The question addressed is at which biaxial strain in the (001) plane the volume per atom of ZrHfO4 (P-4m2) reaches 11.90 Å³, within 0.05 Å³. This is answered by MACE-MPA-0 calculations in MACE 0.3.16. Runs are possible at -1.2, 0, +1.2 and +2.4 % and at no other settings.

A first run was made at -1.2 %, giving 11.32 Å³. The result so far is too low. Given that stretching a crystal usually gives it more volume, the appropriate next setting is 0 %, and the value obtained with it is 11.54 Å³. According to a straight line through the last two points, the target lies at about +2.0 %. A run at the nearest setting, +2.4 %, yielded 11.99 Å³. Since the target falls between the values at 0 % and +2.4 %, a run at +1.2 %, between the two, was made and gave 11.76 Å³. The target of 11.90 Å³ lies between the results for +1.2 % and +2.4 %, which are neighbouring settings, but neither result is within the tolerance. The closest result, 11.99 Å³, is obtained with +2.4 %. A straight line between the two results reaches the target at about +1.9 %.